Mean nearest-neighbour distance of ZnCdTe2 (P-4m2) as a function of pressure

Target: a mean nearest-neighbour distance of 2.6346 Å within 0.0040 Å for ZnCdTe2 (P-4m2). Variable: pressure. Calculations: r2SCAN, VASP. Restriction: the setting is limited to 0, 1.5, 3 and 4.5 GPa.

Run 1 (0 GPa): 2.7072 Å.

Result so far: too high. Known relation: pressure usually brings the atoms closer together. Next setting accordingly: 3 GPa. Value: 2.6540 Å.

The last two runs, joined by a straight line, put the target near 4.1 GPa. Run at 4.5 GPa, the closest available: 2.6322 Å.

That meets the target of 2.6346 Å within the tolerance, so no further run is needed.

Table of runs, in the order performed:

```
pressure (GPa)  mean nearest-neighbour distance (Å)
0                                            2.7072
3                                            2.6540
4.5                                          2.6322
```